InAs (zinc blende), Debye temperature. Want 191.37 K, within 3.00 K. Will scan share of As replaced by Sb. PET-OMat-S calculations in UPET 0.3.1. The available settings are 0, 25, 50, 75 and 100 %. Nothing in between can be run.

Run 1, at 50 %, gives 205.72 K. Too high. Probe at 25 % to find the direction. It gives 218.58 K. From a straight line through the last two results: about 78 %. Nearest setting, 75 %, gives 189.90 K. Close enough to 191.37 K. Search done after three runs.